We look for the biaxial strain in the (0001) plane that brings the volume per atom of AlN (wurtzite) to 10.383 Å³, within 0.008 Å³, using MEAM calculations in LAMMPS. Runs are possible only at the following settings: -1.5, -1, -0.5 and 0 %.

At 0 % the first run gives 10.440 Å³. -0.5 % is chosen next, because the value is too high and stretching a crystal usually gives it more volume. It gives 10.387 Å³. The run at -0.5 % gives 10.387 Å³ and meets the target. In all, two runs were needed.